Which of 8 films with (010) faces that contain sulfur has an electron affinity of 5.51 eV, within 0.05 eV? The electron affinity is calculated with PBEsol in VASP 6.6.1, one candidate at a time. The crystal structures were relaxed beforehand with PBE, a different method from the one used for the values here. Earlier calculations give the band gap for every candidate, as listed below.

\begin{tabular}{lrrr}
\hline
candidate & crystal structure & film & band gap (eV) \\
\hline
Na2S(010) & Pnma & 10.8 Å & 1.79 \\
HfTiS4(010) & Pc & 17.9 Å & 0.45 \\
GeSnTeS(010) & Cm & 6.3 Å & 0.51 \\
BeCd2Se2S(010) & Imm2 & 12.3 Å & 1.33 \\
Li4SiGeS6(010) & Cm & 5.9 Å & 2.38 \\
GaInS3(010) & Cm & 7.6 Å & 1.64 \\
Ge3TeSeS(010) & Cm & 4.0 Å & 0.90 \\
Sn2Pb3S5(010) & C2/m & 8.4 Å & 1.09 \\
\hline
\end{tabular}

To choose among the candidates, we use what earlier results for films with (010) faces that contain sulfur show: a larger band gap mostly comes with a smaller electron affinity. The search starts with Li4SiGeS6(010), which gives 3.38 eV. Because this is too low, we try Ge3TeSeS(010), which has a smaller band gap (0.90 eV), and obtain 4.15 eV. The value is too low. A smaller band gap should help, so HfTiS4(010) (0.45 eV) is next. Its result is 5.48 eV. The search ends with this crystal, after three runs.